Target: an estimated Vickers hardness of 5.5 GPa ± 0.1 GPa, sought among 14 crystals that contain arsenic. Each candidate is a separate MACE-MPA-0+D3(BJ) calculation in MACE.

Previous calculations supply the formation energy of each candidate, shown in the table that follows.

```
candidate    structure  formation energy (eV/atom)
In3AsP2         P6_3mc                      -0.178
Al3In2As3P2        R3m                      -0.324
Al4As3P           Pmm2                      -0.462
Al3GaSbAs3         R3m                      -0.302
Ga3SbAs2            Pm                      -0.226
In4As3P          P-43m                      -0.183
Ga2In2Sb3As        R3m                      -0.098
Al3SbAs2            Pm                      -0.290
Ga6SbAs2P3          Cm                      -0.300
GaIn4As5          Imm2                      -0.199
In4SbAs2P         P3m1                      -0.130
Al4As2PN           I-4                      -0.624
Ga6SbAs5          P3m1                      -0.265
Ga4SbAsP2        P-42m                      -0.275
```

Earlier work on crystals that contain arsenic suggests that their formation energies and estimated Vickers hardnesses mostly move in opposite directions, a higher formation energy going with a lower estimated Vickers hardness. That guided the selection here.

In4SbAs2P is calculated first and gives 3.0 GPa. Too low. Moving to a lower formation energy, the search takes Al4As3P, at -0.462 eV/atom, which returns 5.5 GPa. This crystal meets the target within the tolerance, and the search finished after two runs.